### Finding the biaxial strain in the (0001) plane that gives Re (hcp) the electron mean free path at 300 K I want

Which biaxial strain in the (0001) plane brings the electron mean free path at 300 K of Re (hcp) to 4.4 nm, within 0.2 nm, can be answered with PBEsol calculations in the unnamed plane-wave code, and that is what was done here. The calculations can only be done at -2.4, -1.2, 0, +1.2 and +2.4 %, not at values in between.

At −2.4 %, the first result is 6.5 nm.

The first run used the setting at the very end of the range, and its result was too high, so the search continued with the settings on the only side left, beginning with 0 %. It gave 5.5 nm.

Drawing a straight line through the two most recent points puts the target near +2.6 %, so the next run is at +2.4 %, the closest setting available, and it yields 3.3 nm.

A linear estimate from the last two results points to roughly +1.2 %. Running at +1.2 %, the nearest setting to that, gives 4.3 nm.

That is within the tolerance of the target, so the search stops here.

The table below lists every run from the steps above, in the order they were carried out.

| strain (%) | electron mean free path at 300 K (nm) |
|---|---|
| −2.4 | 6.5 |
| 0 | 5.5 |
| 2.4 | 3.3 |
| 1.2 | 4.3 |